Which of 11 crystals that contain zinc has a transverse speed of sound of 2.34 km/s, within 0.05 km/s? We compute the transverse speed of sound one candidate at a time with PBEsol in Quantum ESPRESSO. The table lists the volume per atom of each candidate, taken from earlier calculations.

<table>
<tr><th>candidate</th><th>structure</th><th>volume per atom (Å³)</th></tr>
<tr><td>Zn4TeSe2S</td><td>Pm</td><td>22.83</td></tr>
<tr><td>K2MgZnF6</td><td>Fm-3m</td><td>12.96</td></tr>
<tr><td>LiZnF3</td><td>cubic perovskite</td><td>12.49</td></tr>
<tr><td>KZnAs</td><td>P6_3/mmc</td><td>25.70</td></tr>
<tr><td>NaZnP</td><td>P4/nmm</td><td>18.30</td></tr>
<tr><td>Ba2ZnWO6</td><td>Fm-3m</td><td>13.29</td></tr>
<tr><td>LiZnP</td><td>half-Heusler</td><td>15.16</td></tr>
<tr><td>NaZnF3</td><td>cubic perovskite</td><td>12.74</td></tr>
<tr><td>MgZnO2</td><td>Cm</td><td>11.83</td></tr>
<tr><td>Zn3CdO4</td><td>Cm</td><td>12.79</td></tr>
<tr><td>BaZn</td><td>R-3m</td><td>31.69</td></tr>
</table>

Among crystals that contain zinc, a larger volume per atom has mostly gone with a lower transverse speed of sound in earlier results. The choice follows this.

1. The first candidate is LiZnF3, with a transverse speed of sound of 2.84 km/s.
2. Above the target, hence NaZnP next, whose volume per atom of 18.30 Å³ is larger. Result: 2.83 km/s.
3. Since the value is too high, we pick Zn4TeSe2S with its larger volume per atom (22.83 Å³) and obtain 2.28 km/s.

The search ends without a match. The results so far and the search rule put the wanted volume per atom between 18.30 Å³ and 22.83 Å³, and no untried candidate falls in that range. The closest result was that of Zn4TeSe2S, at 2.28 km/s.